The question is what strain along [010] under uniaxial stress brings the volume per atom of TiSi2O6 (C2) to 14.82 Å³, give or take 0.03 Å³. It is settled by PBE calculations in VASP. The available settings are -3.6, -2.4, -1.2 and 0 %, and no others.

At 0 %, the first calculation gives 15.37 Å³. −1.2 % is tried next because the value so far is too high and stretching a crystal usually gives it more volume. The result is 15.19 Å³. Drawing a straight line through the last two results puts the target near −3.7 %. At −3.6 %, the nearest available, the value is 14.82 Å³. That is within the tolerance, so the search ends here.